This search covers 10 crystals of space group R-3m that contain germanium. The goal is a mean nearest-neighbour distance of 2.5235 Å, within 0.0200 Å. Each candidate is calculated in turn with r2SCAN in the unnamed plane-wave code. The table below gives the known mean atomic mass of every candidate.

| candidate | mean atomic mass (u) |
|---|---|
| ZrFe6Ge4 | 65 |
| Pd3GePb2 | 134 |
| Ge2Sn3 | 100 |
| Cs4HfGeCl12 | 67 |
| Ge3SnC4 | 48 |
| Ga13Ge2 | 70 |
| GeSnN2 | 55 |
| Ge3Sn3As8 | 84 |
| Mn4GeTe5 | 93 |
| Li2AgGe | 49 |

For crystals of space group R-3m that contain germanium, earlier data link mean atomic mass and mean nearest-neighbour distance. A higher mean atomic mass mostly comes with a larger mean nearest-neighbour distance. The search follows this link.

For Cs4HfGeCl12, the first candidate, the mean nearest-neighbour distance is 2.6718 Å.

The value is too high. The next crystal, GeSnN2, has a lower mean atomic mass of 55 u. The result is 2.2973 Å.

A straight line through the last two results puts the target at a mean atomic mass of about 62 u. Of the crystals left, ZrFe6Ge4 comes nearest, with 65 u. It gives 2.5181 Å.

The result is within the tolerance of the target. This crystal is the answer, found after three runs.